This entry finds the biaxial strain in the (001) plane at which the band gap of SrCaTi2O6 (Cmmm) reaches 3.15 eV, within 0.01 eV. Calculations with HSE03 in the unnamed plane-wave code supply each value. The crystal structures come from an earlier relaxation with a different method, r2SCAN. Only the settings -2, -1, 0, +1 and +2 % are available for this search.

The search begins at 0 %, which yields 3.12 eV. That falls short of the target. To learn which way to go, a second run at +1 % follows and returns 3.09 eV.

A linear estimate from the last two runs puts the target near −1.0 %. The run at −1 %, the closest setting available, gives 3.15 eV. The value falls within the tolerance of the target, which ends the search.